Among 11 crystals that contain palladium, we look for one whose density lies within 0.2 g/cm³ of 12.1 g/cm³. The calculations use the unnamed code at the r2SCAN level, one candidate at a time.

For all candidates, the mean atomic mass is available in advance:

| candidate | mean atomic mass (u) |
|---|---|
| Pd3P (Pnma) | 87.6 |
| Ag3Pd (P6_3/mmc) | 107.5 |
| AgPd (P4/mmm) | 107.1 |
| ZrPdP2 (P4/nmm) | 64.9 |
| Pd2Si (I4/mmm) | 80.3 |
| PdPt3SiGe3 (Pm) | 117.2 |
| AlPd (CsCl type) | 66.7 |
| Cu3Pd (I4/mmm) | 74.3 |
| CaPd2P2 (I4/mmm) | 63.0 |
| InAuPd2 (P3m1) | 131.2 |
| PdGe (zinc blende) | 89.5 |

In earlier results for crystals that contain palladium, crystals whose mean atomic mass is higher mostly have a density that is higher as well. This trend steers the search. First, AlPd is calculated, giving 7.8 g/cm³. Since the value is too low, Ag3Pd is tried next because of its higher mean atomic mass of 107.5 u. Its result is 10.7 g/cm³. From the last two results, a linear estimate places the target at about 127.2 u in mean atomic mass. Among those left, InAuPd2 is nearest, with 131.2 u, and returns 12.5 g/cm³. The result lies above the target. We therefore move to a lower mean atomic mass and try PdPt3SiGe3 (117.2 u), which gives 12.1 g/cm³. This is the crystal the search was looking for, so it ends here.